The task is to find the share of Sn replaced by Pb that brings the mean nearest-neighbour distance of CdSn3S4 (Pm-3m) to 2.862 Å. A deviation of up to 0.005 Å is accepted. We use PBEsol in VASP. The calculations can be done at 0, 33.3, 66.7 and 100 % only.

We start at 33.3 %. The result is 2.852 Å.

This value is too low. With only one run, the direction is open. A second run at 100 % gives 2.896 Å.

The runs at 33.3 % and 100 % bracket the target. So we try 66.7 %, which lies between them. The result is 2.875 Å.

The search ends without a match. The settings 33.3 % and 66.7 % are neighbours, and the target of 2.862 Å lies between their results. Neither result is within the tolerance. The closest is 33.3 %, with 2.852 Å. A straight line between the two results reaches the target at about 48 %.